Picking one of the crystals that contain zirconium by its formation energy

Which of 11 crystals that contain zirconium has a formation energy of -1.1874 eV/atom, within 0.0500 eV/atom? We calculate the formation energy with PBE+D3(BJ) in the unnamed plane-wave code, one candidate at a time. From earlier calculations, we already know the mean nearest-neighbour distance of each candidate. The table below lists these values.

```
candidate	mean nearest-neighbour distance (Å)
ZrTe5 (Cmcm)	2.8934
Zr2SeS3 (Cm)	2.5710
ZrHf2TiS8 (P2/m)	2.4966
Zr3TiSe7S (P3m1)	2.6293
Zr3SnSe7S (P3m1)	2.6721
ZrZnBr2O2 (P4mm)	2.3907
ZrCdBr2O2 (P4mm)	2.4363
BaZrTe6 (Amm2)	3.0846
Zr2Te3Se (P3m1)	2.8339
ZrSnS4 (P-3m1)	2.5693
ZrMoS4 (P-6m2)	2.4846
```

For crystals that contain zirconium, earlier results point to a simple trend: the mean nearest-neighbour distance and the formation energy tend to rise together, so a larger mean nearest-neighbour distance mostly means a higher formation energy. That trend guides our choice.

We begin with ZrTe5, which gives -0.4736 eV/atom. The result is above the target. We therefore move to a smaller mean nearest-neighbour distance and try Zr2SeS3 (2.5710 Å), which gives -1.5930 eV/atom. Drawing a straight line through the last two results, we expect the target near a mean nearest-neighbour distance of 2.6878 Å. The closest remaining candidate is Zr3SnSe7S, at 2.6721 Å, which gives -1.1392 eV/atom. This crystal matches the target of -1.1874 eV/atom, so the search ends after three runs.